This entry searches 11 crystals of three elements for a volume per atom of 16.03 Å³ within 0.70 Å³, calculating one candidate at a time by PET-OMat-S in UPET 0.3.1.

I list the candidates with their mean atomic mass, which is known in advance.

```
candidate  structure  mean atomic mass (u)
YPdC2           Amm2                    55
La3In4Cl      I4/mcm                   114
Co2Ni2Ru        R-3m                    67
Sr2LaIn      Heusler                   107
La3VO6         P-62m                    56
NbGaO4          Cmmm                    38
In6PN5            Cm                    66
FeSeS       P2_12_12                    56
NbW2Si6         C222                    70
HfTiO4            C2                    48
SrRuO3          Pnma                    47
```

For crystals of three elements, earlier results show that a larger volume per atom mostly comes with a higher mean atomic mass. This guides my choice among the candidates. NbGaO4 comes first and gives 11.43 Å³. Since the result lies below the target, I choose a candidate with a higher mean atomic mass. It is YPdC2 (55 u), and the result is 13.78 Å³. A linear estimate from the last two results places the target near a mean atomic mass of 71 u. The closest remaining candidate is NbW2Si6 (70 u). It gives 13.98 Å³. To bring the value up I take Sr2LaIn, whose mean atomic mass of 107 u is higher. It yields 38.26 Å³. After four runs, I have not found a suitable crystal. The results and the search rule place the mean atomic mass of the wanted crystal between 70 u and 107 u, and no candidate left untried lies in that interval. The nearest value I obtained was 13.98 Å³, for NbW2Si6.